### Target transverse strain for Sc2S3 (C2/m) and the strain along [010] under uniaxial stress that gets there

The question is at what strain along [010] under uniaxial stress the transverse strain of Sc2S3 (C2/m) reaches 0.17 %, to within 0.02 %. It is answered by calculations with PBE in VASP 6.6.1. We can run at -1, -0.5, +0.5 and +1 % and at no other settings.

The first run, at +1 %, gives -0.21 %.

Current result too low. Physically, a crystal that is stretched in one direction usually shrinks across it. That points towards +0.5 %, which returns -0.11 %.

Drawing a straight line through the last two points puts the target near -0.90 %. We run the nearest available setting, -1 %, and get 0.22 %.

Since the results at -1 % and +0.5 % bracket the target, we try -0.5 %, which lies between them, and get 0.11 %.

Neither -1 % nor -0.5 % is close enough, although 0.17 % lies between their results and no setting exists in between. The nearer of the two is -1 %, at 0.22 %. A linear estimate gives roughly -0.77 % for the target.

All runs so far, in the order they were made:

| strain (%) | transverse strain (%) |
|---|---|
| 1 | -0.21 |
| 0.5 | -0.11 |
| -1 | 0.22 |
| -0.5 | 0.11 |